Search over pressure for a target minimum direct gap in SiAsCl (Ima2)

This section describes a search for the pressure that brings the minimum direct gap of SiAsCl (Ima2) to 0.98 eV, within a tolerance of 0.01 eV. All runs used PBE+D3(BJ) in VASP. Only the settings 0, 0.5, 1 and 1.5 GPa are accessible in these calculations.

Starting at 0 GPa, we obtain 1.14 eV. Because the first run was made at an extreme setting and its value came out too high, the search can move in one direction only. With 0.5 GPa, the result is 1.06 eV. The linear estimate based on the last two runs is about 1.00 GPa. At 1 GPa, the nearest setting available, the result is 0.98 eV. The result falls within the tolerance, which completes the search after three runs.